The question is which of 12 films that contain barium has an electron affinity of 1.8 eV, within 0.1 eV. The electron affinity is calculated with r2SCAN in VASP, one candidate at a time. For the structures themselves, a prior relaxation with PBEsol was used.

Earlier calculations give the band gap of every candidate, listed below.

| candidate | crystal structure | film | band gap (eV) |
|---|---|---|---|
| BaSrO2(110) | P4/mmm | 10.7 Å | 2.4 |
| BaLiBi(11-20) | P-6m2 | 9.7 Å | 0.4 |
| BaIF(100) | P4/nmm | 9.2 Å | 4.5 |
| BaSnS2(010) | P2_1/c | 12.0 Å | 2.1 |
| BaCl2(001) | Pnma | 9.4 Å | 6.0 |
| Ba2Ca3Cl10(001) | – | 10 Å, Ba at the surface | 4.9 |
| BaZn2As2(101) | I4/mmm | 11.7 Å | 0.7 |
| BaCSNCl(010) | P2_1/m | 4.6 Å | 4.6 |
| BaZnF4(110) | Cmc2_1 | 12.1 Å | 5.3 |
| BaRu2As2(101) | I4/mmm | 3.9 Å | 0.2 |
| BaCdAsF(100) | P4/nmm | 13.1 Å | 1.3 |
| Ba2PtH6(110) | Cmce | 10.9 Å | 2.3 |

Among films that contain barium, a larger band gap mostly goes with a smaller electron affinity, at least in earlier results. That is a useful guide here. The first candidate is BaLiBi(11-20), and its electron affinity comes out as 2.4 eV. Since the result is above the target, I picked BaCdAsF(100), with a larger band gap of 1.3 eV, and got 2.4 eV. That is too high, so a crystal with a larger band gap comes next: BaSrO2(110), whose band gap is 2.4 eV. It gives 0.8 eV. From a linear estimate, the target should be near a band gap of 1.7 eV. Among the remaining crystals, BaSnS2(010) (2.1 eV) is closest and gives 1.8 eV. This crystal matches 1.8 eV within tolerance, which ends the search.